Target: a density of 4.152 g/cm³ for Al5In2Sb6As (Cm), within 0.070 g/cm³, reached by adjusting the share of Sb replaced by P. Method: PBEsol, in the unnamed code. The possible settings for a run are limited to 0, 33.3, 50, 83.3 and 100 %, so the answer has to be found among these values.

At 0 %, the starting point, the calculation gives 4.697 g/cm³. The value obtained at the extreme setting used first is too high. This leaves only the settings on one side to be examined, beginning with 33.3 %, for which the calculation gives 4.383 g/cm³. A straight line through the last two runs reaches the target at about 58 %. The nearest available setting is 50 %, which gives 4.184 g/cm³. This value satisfies the tolerance, so the protocol stops at this point.